Here I determine the biaxial strain in the (110) plane at which ZnS (zinc blende) reaches a density of 4.320 g/cm³, within 0.010 g/cm³, by calculation with PBEsol in Quantum ESPRESSO 7.5. I can only carry out calculations at -2, -1, 0, +1 and +2 % and at no other setting.

My first calculation is at 0 %, and the result is 4.223 g/cm³. So far the value is too low. From physics, stretching a crystal usually lowers its density. I therefore continue with −1 %, and the result is 4.274 g/cm³. A straight line through the last two runs reaches the target at about −1.9 %. The nearest available setting is −2 %, which gives 4.326 g/cm³. The result lies within the tolerance, and I end the search.